How the share of P replaced by Sb must be set to reach the wanted gap between filled and empty levels in InP (wurtzite)

Problem: at which share of P replaced by Sb does the gap between filled and empty levels of InP (wurtzite) reach 0.10 eV, to within 0.03 eV? This is answered by calculations with PBEsol in PySCF 2.15.1. The geometries used here come from relaxations with r2SCAN. Calculations can only be run at the following settings: 0, 5.56, 12.5 and 25 %.

At 25 % the result is 0.00 eV.
Since the first run was already at an end of the range and came out too low, all remaining settings lie on one side. 12.5 % is next and gives 0.11 eV.
This meets the target: at 12.5 % the value is 0.11 eV, against 0.10 eV, after two runs.
By interpolation, the setting for exactly 0.10 eV is about 13.64 %.